I want to find, among 12 crystals that contain bismuth, one with a formation energy of -0.6843 eV/atom within 0.1000 eV/atom. Each candidate is calculated separately with PBEsol in VASP. Earlier calculations give the volume per atom of each candidate, as listed below.

| candidate | volume per atom (Å³) |
|---|---|
| LiTi2BiO6 (R3) | 11.3 |
| AgBiO3 (R-3) | 14.4 |
| ScTiRuBiO6 (R3) | 12.0 |
| GaInBiAs (Pmm2) | 29.8 |
| BiSbS3 (C2/m) | 23.9 |
| TaBiO4 (Cmmm) | 14.1 |
| BaCaPd4Bi4 (I4/mmm) | 25.6 |
| Bi2Sb2P3I3 (Cm) | 30.5 |
| BaAgBi (P6_3/mmc) | 31.9 |
| B12Bi2SbAs3P6 (Pm) | 13.7 |
| KTi2BiO6 (I-42m) | 11.7 |
| InAu3BiSb (Cmmm) | 23.3 |

Among crystals that contain bismuth, a larger volume per atom has mostly gone with a higher formation energy in earlier results, and this guides my choice. I start with InAu3BiSb, whose formation energy comes out as -0.0540 eV/atom. Too high. I move to a smaller volume per atom and choose AgBiO3 (14.4 Å³), which gives -0.6396 eV/atom. This is the crystal I was looking for, found after two runs.